Here the task is to find which biaxial strain in the (001) plane gives LaC2 (I4/mmm) a volume per atom of 17.75 Å³, within 0.05 Å³, and SevenNet-0 calculations in SevenNet 0.13.0 do the work. Keep in mind, though, that runs are possible at -1, 0, +1 and +2 % and nowhere in between.

First we try 0 %. That gives 17.12 Å³.
The value so far is too low, and since stretching a crystal usually gives it more volume, the next setting to try is +2 %, which gives 17.76 Å³.
That result is within the tolerance, and the search ends.